Selection of a crystal from crystals that contain lead for a set mean nearest-neighbour distance

The aim was to find which of 10 crystals that contain lead had a mean nearest-neighbour distance of 2.134 Å, within 0.040 Å. The mean nearest-neighbour distance was calculated with PBE in Quantum ESPRESSO for one candidate at a time. The following table gives the mean atomic mass of each candidate, which was known before the search began.

```
candidate    structure  mean atomic mass (u)
GePbC2          P6_3mc                 75.96
HfPb4O6           R-3c                100.30
HfTiPb2O6         Imm2                 73.68
Sc2Zn4CoPb4       Pmm2                112.65
K2PbP3            R-3m                 63.05
SrFe2PbO6       P4/mmm                 50.25
SnPb         rock salt                162.95
GePb2C              Cm                124.76
Pb4As           I4/mmm                180.74
Sr6SnPbO2       P4/mmm                 88.36
```

In earlier results for crystals that contain lead, crystals whose mean atomic mass was higher mostly also had a larger mean nearest-neighbour distance. Candidates were chosen with this in mind.

For SnPb, the first candidate, the calculated mean nearest-neighbour distance was 3.168 Å. As the value exceeded the target, the next candidate was HfTiPb2O6, whose mean atomic mass was lower at 73.68 u. The result was 2.050 Å. By a linear estimate from the two latest results, the target corresponds to a mean atomic mass of about 80.39 u. The closest remaining candidate, GePbC2 at 75.96 u, yielded 2.066 Å. The value lay below the target, so the search moved to a higher mean atomic mass. For Sr6SnPbO2, with 88.36 u, the calculation gave 2.806 Å. The search, which comprised four runs in total, did not produce the wanted crystal. Its guiding rule and the results obtained up to that point required a mean atomic mass from 75.96 u to 88.36 u, and no remaining candidate met this condition. The nearest result, 2.066 Å, belonged to GePbC2.